**Tuning the ionisation energy of Si (diamond) through the thickness of a hydrogen-capped film with (111) faces**

We seek the thickness of a hydrogen-capped film with (111) faces at which Si (diamond) attains an ionisation energy of 4.88 eV, within 0.01 eV, using LDA calculations in ABINIT 10.8.3. The calculations start from structures that had been relaxed with PBEsol. Calculations are, however, available only at 6.3, 9.4, 12.5 and 15.7 Å, so the answer must be drawn from these settings alone.

At 15.7 Å, the calculation yields 4.84 eV. 12.5 Å is taken next, because the first run, made at the outermost setting, returned a value that was too low and so left only one direction open. The value at 12.5 Å is 4.88 eV. With the target met to within the tolerance, nothing further is required.